We look for a crystal with a Young's modulus of 330 GPa, allowing 8 GPa, among 13 crystals of space group P6_3/mmc that contain carbon. One candidate at a time is calculated with r2SCAN in the unnamed plane-wave code.

Values of the formation energy for all candidates, known from earlier calculations, are given here.

```
candidate  formation energy (eV/atom)
Ta4SiC3                         -0.66
Ti3AlC2                         -0.93
Zr2HfC                          -0.53
Zr2RuC                          -0.59
Al2GeC                          -0.06
TaC                             -0.59
Ti3SiC2                         -0.97
V4SiC3                          -0.61
Nb2SnC                          -0.52
Hf3AlC2                         -0.94
Zr2AlC                          -0.78
Nb3AlC2                         -0.68
Nb2GaC                          -0.64
```

Earlier data on crystals of space group P6_3/mmc that contain carbon show a tendency that helps here. Those with a higher formation energy mostly have a lower Young's modulus, and the next candidate is chosen accordingly. We begin with TaC. Its Young's modulus comes out as 172 GPa. Since the result lies below the target, we turn to a crystal with a lower formation energy. This is Ti3SiC2, at -0.97 eV/atom, and it gives 358 GPa. The last two points, on a straight line, reach the target at a formation energy near -0.91 eV/atom. The nearest candidate still untried is Ti3AlC2 (-0.93 eV/atom), which gives 326 GPa. That is within the tolerance of the target, and this crystal is the one we wanted.